## Screening crystals that contain tin by band gap

Target: a band gap of 0.6 eV, within 0.1 eV. Candidates: 13 crystals that contain tin. Each is calculated in turn with EV93 in VASP 6.6.1. The structures used here are r2SCAN relaxations. Each candidate's mean atomic mass, known beforehand, is given below.

```
candidate,structure,mean atomic mass (u)
Ge2Sn,C2/m,87.99
SnC7,P-43m,25.35
CdCu2SnTe4,P1,108.58
SiSn3O8,Cmmm,42.68
Zr2Sn2SeS7,Cm,60.27
SiGeSn2O8,I-4m2,38.84
MgSnPbS3,P3m1,74.40
GeSn3O8,Cmmm,46.40
Cu2ZnSnS4,I-42m,54.93
CdCu2SnTe4,Aem2,108.58
ZnSnO3,R3c,46.42
Cu2ZnSnS4,Ama2,54.93
ZnCuAgSnTe4,Ama2,108.24
```

Earlier results for crystals that contain tin show that those with a higher mean atomic mass mostly have a smaller band gap. This guides the choice of candidate.

The first candidate is ZnSnO3, with a band gap of 1.7 eV.

Above the target. Ge2Sn has a higher mean atomic mass, 87.99 u, and gives 0.0 eV.

A linear estimate from the last two results gives a mean atomic mass of about 73.32 u. The closest remaining candidate is MgSnPbS3, with 74.40 u. It gives 0.5 eV.

This crystal meets the target of 0.6 eV, and the search ends after three runs.